Which biaxial strain in the (0001) plane puts the in-plane stress of Al2GaAs3 (P3m1) at 1.869 GPa, allowing 0.400 GPa either way? Runs with PBE in VASP provide the answer. Runs were possible at a fixed set of values, namely -2.4, -1.2, +1.2 and +2.4 %.

A first run at −2.4 % returns −3.939 GPa. The value stands too low at this point. Because more stretching needs more tensile stress, the right move is clear. The search goes to −1.2 %. There it finds −1.889 GPa.

By a linear estimate, the target lies near +1.0 %. The next run uses the closest setting, +1.2 %. It returns 1.726 GPa. That counts as a match for 1.869 GPa. The search stops after three runs.